# Screening of crystals that contain iron for a chosen maximum zone-centre phonon frequency without LO shift

I wanted to find which of 8 crystals that contain iron has a maximum zone-centre phonon frequency without LO shift of 156 cm⁻¹, within 9 cm⁻¹, calculating the maximum zone-centre phonon frequency without LO shift for one candidate at a time with PBEsol in GPAW.

From earlier calculations I already have the volume per atom for every candidate, as shown in the following table.

```
candidate	volume per atom (Å³)
Fe3Pb (Fm-3m)	13.81
FeTeSe (Pmn2_1)	18.14
Fe4Si3Ge (R3)	11.14
BeFeNiSi (F-43m)	9.65
FeTe (rock salt)	18.98
Fe2CoRh (P4/mmm)	12.10
VFeSb (half-Heusler)	15.65
VAlFe2 (Heusler)	11.32
```

Earlier results for crystals that contain iron link the two properties: a larger volume per atom mostly means a lower maximum zone-centre phonon frequency without LO shift. I pick the candidate accordingly. I started with BeFeNiSi and obtained 445 cm⁻¹. The result is above the target. Next came FeTe, with a larger volume per atom of 18.98 Å³, which gave 160 cm⁻¹. With this result inside the tolerance, I have found the crystal, after two runs.